## Ge (R-3): finding the share of Ge replaced by Si that gives a target lattice parameter c

Using PBE in GPAW, we searched for the share of Ge replaced by Si at which Ge (R-3) has a lattice parameter c of 5.9728 Å, within 0.0080 Å. Only 0, 12.5, 50, 87.5 and 100 % are available as settings for the runs.

A first calculation at 50 % yields 5.8149 Å. Since the result is too low, we tried 87.5 % to see the trend. It gives 5.6928 Å.

A straight line through the last two runs points to about 2 %. The run at 0 %, the nearest setting, gives 5.9716 Å. This is within the tolerance, and the search ends.